The target is a density of 3.6 g/cm³, with a tolerance of 0.2 g/cm³, among 11 crystals that contain titanium. Each candidate is calculated in turn with LDA in VASP.

Already available for all candidates is the mean atomic mass, given in this table.

```
candidate          mean atomic mass (u)
Eu2TiO4 (I4/mmm)                  59.40
TiNbC2 (P6_3mc)                   41.20
TiGe (P6_3/mmc)                   60.25
Ti2SeS (Pmm2)                     51.69
CaTiO3 (Pnma)                     27.19
MgTiB4 (Pmmm)                     19.24
Zr2HfTiO8 (C222)                  44.73
Ti2Cr2SiC3 (P3m1)                 32.98
Sr2HfTiO6 (I4/m)                  49.76
TiTaNbC3 (P3m1)                   59.63
TiIr3O8 (P2/m)                    62.71
```

Among crystals that contain titanium, a higher mean atomic mass has mostly gone with a higher density in earlier results, and the search uses this as a guide.

The first candidate is TiNbC2, and its density comes out as 5.6 g/cm³.

With the result too high, CaTiO3 follows, having a lower mean atomic mass of 27.19 u. It gives 4.2 g/cm³.

By a linear estimate from the last two results, the target corresponds to a mean atomic mass of about 21.19 u. Among those left, MgTiB4 is nearest with 19.24 u. It gives 3.7 g/cm³.

With this result, the search has found its crystal.